To find the biaxial strain in the plane normal to [111] at which TiC (rock salt) has a pressure of 2.6 GPa (within 0.3 GPa), I ran a series of LDA calculations with the unnamed plane-wave code. The choice is restricted to -2.5, -1.67, -1.25, -0.83, -0.42, +0.42, +0.83 and +2.5 %, since those are the only settings at which runs can be made.

The search begins at -1.25 %, which gives 5.1 GPa. At this point the result is too high. We know that stretching a crystal lowers the pressure in it, so the search moves to +0.42 %, and that run gives -1.6 GPa.

The target lies between the results at -1.25 % and +0.42 %, so the next run is at -0.42 %, in between, and it gives 1.7 GPa. Drawing a straight line through the two most recent points puts the target near -0.65 %, so the next run is at -0.83 %, the closest setting available, and it yields 3.3 GPa. The search ends without a match. Between -0.83 % and -0.42 %, two adjacent settings, the result passes through 2.6 GPa, but neither falls within the tolerance. The nearer of the two is -0.83 %, giving 3.3 GPa, and a linear estimate places the target near -0.65 %.

Here is the full list of runs, in the same order as I went through them above.

```
strain (%)  pressure (GPa)
-1.25                  5.1
0.42                  -1.6
-0.42                  1.7
-0.83                  3.3
```